You want to know which of 8 crystals of space group R-3m comes to an elastic constant C33 of 45.0 GPa, give or take 1.0 GPa. I work through them one at a time with rev-vdW-DF2 in VASP 6.6.1. The formation energy of each candidate is known from earlier calculations and appears in the table below.

```
candidate	formation energy (eV/atom)
La2GeBr2	-1.6827
SnPbI4	-0.8819
La2GeI2	-1.4890
As4Se3	-0.0858
SnPbCl4	-1.1948
CoCl2	-0.6836
Sb4Se3	-0.1933
SnPbBr4	-1.0724
```

I let earlier results for crystals of space group R-3m guide the choice. In those, the elastic constant C33 is mostly higher where the formation energy is higher. The first candidate is SnPbI4, with an elastic constant C33 of 19.5 GPa. That is too low, so I take a crystal with a higher formation energy next: As4Se3, whose formation energy is -0.0858 eV/atom. It gives 45.1 GPa. This lies within the tolerance, so the search ends with this crystal after two runs.